Task: among 11 films that contain nitrogen, find one whose band gap is 1.0 eV, within 0.1 eV. Candidates are computed one after another. We use PBEsol in VASP.

The table gives the mean nearest-neighbour distance for each candidate. These values come from earlier calculations.

| candidate | crystal structure | film | mean nearest-neighbour distance (Å) |
|---|---|---|---|
| Ti2Mo2CN(010) | Imm2 | 8.4 Å | 2.0220 |
| Al3P2N(11-20) | P3m1 | 7.2 Å | 2.0895 |
| Al2GaN3(010) | Imm2 | 9.4 Å | 1.8579 |
| AlGa2As2N(100) | I-4m2 | 3.7 Å | 2.1440 |
| GaN(11-20) | R-3m | 6.3 Å | 1.6677 |
| TaNbCN(11-20) | R3m | 9.4 Å | 2.1006 |
| HfTi2CN2(010) | Imm2 | 4.3 Å | 2.0878 |
| YScAl2N4(11-20) | R-3m | 4.7 Å | 2.0295 |
| YInN2(110) | P4/mmm | 9.5 Å | 2.3141 |
| Ga3AsPN(010) | Cm | 3.7 Å | 2.0210 |
| Ga2PN(11-20) | R3m | 7.0 Å | 2.0082 |

For films that contain nitrogen, mean nearest-neighbour distances and band gaps mostly move in opposite directions in earlier results. So a larger mean nearest-neighbour distance points to a smaller band gap. The choice follows this rule.

First candidate: HfTi2CN2(010), with a band gap of 0.0 eV.

Too low. The next candidate needs a smaller mean nearest-neighbour distance. We take Al2GaN3(010), at 1.8579 Å. The result is 2.2 eV.

Draw a straight line through the last two points. It meets the target near a mean nearest-neighbour distance of 1.9833 Å. Ga2PN(11-20) is closest, at 2.0082 Å, and yields 1.0 eV.

That is the crystal we wanted. The search took three runs.